**Finding the biaxial strain in the (0001) plane at which Si4SnC5 (P3m1) reaches a given density**

The task is to find the biaxial strain in the (0001) plane that brings the density of Si4SnC5 (P3m1) to 4.299 g/cm³, within 0.008 g/cm³. Each run is a calculation with PBEsol in VASP 6.6.1. The choice of setting is limited. A run can be made at -0.75, 0, +0.75 and +1.5 % only.

We begin at 0 %. The result is 4.239 g/cm³.

So far the result is too low. It is known that stretching a crystal usually lowers its density. The search therefore moves to −0.75 %. The value there is 4.295 g/cm³. This is within the tolerance. No further run is needed.